We want the strain along [1-100] under uniaxial stress at which MoC (WC type) has a mean nearest-neighbour distance of 2.1736 Å, with a tolerance of 0.0004 Å. Each run is an LDA calculation in CP2K 2026.2. Only the following settings can be used in a run: -2, -1, 0, +1 and +2 %.

At 0 %, the first run gives 2.1726 Å.

The next run uses +1 % and gives 2.1735 Å. This choice follows from two facts: the value so far is too low, and stretching a crystal usually moves its atoms apart. The value is close enough to the target of 2.1736 Å, so no further run is needed.